Matching a wanted lattice parameter c within crystals of space group P-62c that contain nitrogen

The task is to find, among 8 crystals of space group P-62c that contain nitrogen, a crystal with a lattice parameter c of 5.634 Å to within 0.010 Å. Each candidate is calculated in turn with PBEsol in VASP 6.6.1. The candidates and their known mean atomic mass are listed below.

```
candidate,mean atomic mass (u)
Ta2NbN3,82.8
TiTaNbN3,60.6
W2MoN3,84.3
W3PN2,101.8
TiTaWN3,75.8
W3P2N,104.6
V2WN3,54.6
TaW2N3,98.4
```

For crystals of space group P-62c that contain nitrogen, earlier results indicate that the lattice parameter c is mostly larger where the mean atomic mass is higher, and the search made use of this.

1. The first candidate is W3PN2, whose lattice parameter c comes out as 5.988 Å.
2. With the result too high, the search moves to TiTaWN3, whose mean atomic mass of 75.8 u is lower, and obtains 5.630 Å.

This crystal therefore meets the target of 5.634 Å, which completes the search after two runs.